### Setting the biaxial strain in the (001) plane to match a wanted density for HfSnS4 (Cmmm)

The question here is at which biaxial strain in the (001) plane the density of HfSnS4 (Cmmm) reaches 5.115 g/cm³, within 0.007 g/cm³. We answer it with PBE calculations in CP2K. The set of settings that can be run is fixed to -2.4, -1.6, -0.8 and 0 %.

The first run, at 0 %, gives 5.021 g/cm³.

We know that stretching a crystal usually lowers its density. With the current value too low, the workflow steps to -0.8 % and obtains 5.070 g/cm³.

Going by a straight line through the two latest results, the target should be at roughly -1.53 %. So we take -1.6 %, the nearest available, and obtain 5.117 g/cm³.

This meets the target within the tolerance. The search took three runs in total.